Which of the 13 crystals that contain tungsten has a formation energy of −0.54 eV/atom, within 0.04 eV/atom? To answer this, candidates were calculated one after another with r2SCAN in VASP. The candidates and their known mean atomic masses are listed in the table below.

```
candidate   structure  mean atomic mass (u)
Ti2WSi3Ge3         C2                    65
VWN2             Pmm2                    66
TaNb2WMo         Amm2                   129
MgZnW2N4         Imm2                    64
Zr2V3W4Mo        Cmm2                   117
TiAlWC         P6_3mc                    68
NaInW2O8          I-4                    53
AlW2N3          P-6m2                    73
Zr2WSi2        P4/mbm                    84
TaNbW2S8           Pm                    75
W2GeC        P6_3/mmc                   113
TaReWP3            Cm                   107
W4Si5Ge3           Cm                    91
```

For crystals that contain tungsten, previous calculations indicate that those with a higher mean atomic mass mostly also have a higher formation energy, and the next candidate was chosen on this basis.

The search started with NaInW2O8, yielding −2.20 eV/atom. The result lies below the target. The next candidate, Zr2V3W4Mo, has a higher mean atomic mass (117 u) and gave 0.06 eV/atom. Fitting a straight line to the last two results suggests a mean atomic mass of roughly 100 u. TaReWP3, at 107 u, is the closest of the candidates left and gave −0.53 eV/atom. This crystal thus satisfies the target of −0.54 eV/atom and concludes the search.